Using PBEsol in VASP 6.6.1, we calculate the transverse speed of sound of 13 crystals of space group I-42m one at a time until one reaches 2.238 km/s, within 0.090 km/s.

We start from the mean atomic mass of the candidates, which is known and listed here.

```
candidate,mean atomic mass (u)
KLi2AsO4,24
Al4CSN2,23
Li2CdSiS4,35
In4SbAs3,101
AlCd2AuTe4,120
ZnCu2GeSe4,73
Al4AsP3,34
BeAg2SnSe4,82
Zn2AlAgS4,49
Zn3CdO4,47
LiInCd2Se4,83
AlCd2CuTe4,103
AlCd2AgTe4,109
```

Earlier results give a useful pointer here: among crystals of space group I-42m, those with a higher mean atomic mass tend, in most cases, to have a lower transverse speed of sound.

We begin with Al4CSN2, for which the calculation gives 5.483 km/s. As the value is too high, the next candidate should have a higher mean atomic mass. For AlCd2AuTe4, with 120 u, the calculation gives 1.627 km/s. A straight line through the last two results puts the target at a mean atomic mass of about 105 u. Among the remaining candidates, AlCd2CuTe4 comes nearest, at 103 u, and it gives 1.808 km/s. Fitting a straight line to the last two results places the target at a mean atomic mass of about 63 u. Among those left, ZnCu2GeSe4 with 73 u comes closest, and the calculation returns 2.251 km/s. The search thus ends with this crystal, which matches the target of 2.238 km/s within the tolerance. In total it took four runs.